The task is to find the strain along [100] under uniaxial stress that brings the minimum direct gap of SiS2 (I-42d) to 2.94 eV, within 0.01 eV. Calculations with PBEsol in the unnamed code answer it. We restrict the search to -4.5, -3, -1.5 and 0 %, since the setup allows runs at these settings only.

We start at 0 % and get 3.01 eV. At the outermost setting the first run gives a value that is too high. The remaining candidates all lie on one side, and the next run, with -3 %, gives 2.88 eV. By a linear estimate, the target lies at about -1.6 %. The run at -1.5 %, the nearest available setting, gives 2.94 eV. This falls within the tolerance, which completes the search in three runs.